## Which of the selenium-doped crystals has the wanted substitution energy

Target: a substitution energy of 4.73 eV, give or take 0.20 eV. Candidates: 9 selenium-doped crystals. Method: LDA in CP2K, one crystal per run. Here is the distance to the site's neighbours of each candidate, known from earlier calculations:

| candidate | crystal structure | defect | mean distance to neighbours (Å) |
|---|---|---|---|
| GaP | zinc blende | Se-doped, cell of 32 atoms | 2.5021 |
| P | Cmce | Se-doped, cell of 24 atoms | 2.4200 |
| Sb2Te3 | R-3m | Se-doped, cell of 35 atoms | 2.8085 |
| TeS3 | Im-3m | Se-doped, cell of 32 atoms | 2.6035 |
| InN | wurtzite | Se-doped, cell of 48 atoms | 2.0889 |
| Ge4SnTe4S | R3m | Se-doped, cell of 30 atoms | 2.8712 |
| GeO2 | P4_2/mnm | Se-doped, cell of 48 atoms | 1.9850 |
| AlIn3BiAs3 | Amm2 | Se-doped, cell of 32 atoms | 2.6671 |
| Y2AsBr3 | P4/mmm | Se-doped, cell of 24 atoms | 2.8611 |

Earlier results on selenium-doped crystals link the two properties. Where the distance to the site's neighbours is larger, the substitution energy is mostly lower, and this guides which candidate to try. The first run, for Se-doped Sb2Te3, gives −0.07 eV. Too low. So next a crystal with a smaller distance to the site's neighbours: Se-doped InN, whose distance to the site's neighbours is 2.0889 Å. It gives 3.80 eV. The value falls short. A smaller distance to the site's neighbours should help, so Se-doped GeO2, at 1.9850 Å. It gives 4.81 eV. This is the crystal that was sought, with a value matching 4.73 eV.